Using VASP at the PBEsol level, I search for the biaxial strain in the (001) plane that brings the net spin moment per atom of Ca2CoAg (P4/mmm) to 0.165 μB, with a tolerance of 0.001 μB. For this question I was limited to -2, -1, 0, +1 and +2 %.

At 0 %, the first calculation yields 0.159 μB. Since the result is too low and one run does not indicate the direction, I add a run at -1 %, which gives 0.153 μB. A straight line through the last two runs reaches the target at about +1.0 %. The nearest available setting is +1 %, which gives 0.165 μB. This matches the target of 0.165 μB within the tolerance, so I stopped the search after three runs.